Question: at which strain along [0001] under uniaxial stress does the band gap of ZnSiO3 (R32) reach 3.22 eV, within 0.01 eV? Calculations with PBEsol in VASP 6.6.1 answer it. The set of possible settings is fixed. It consists of -3, -2, -1 and 0 %.

First run: 0 %, giving 3.18 eV. A value that is too low at an end setting leaves one direction open. The search takes that direction. -2 % gives 3.25 eV. By a linear estimate the target lies near -1.1 %. The nearest setting available is -1 %. Result: 3.22 eV. The target was 3.22 eV. This result is within the tolerance, so the search ends.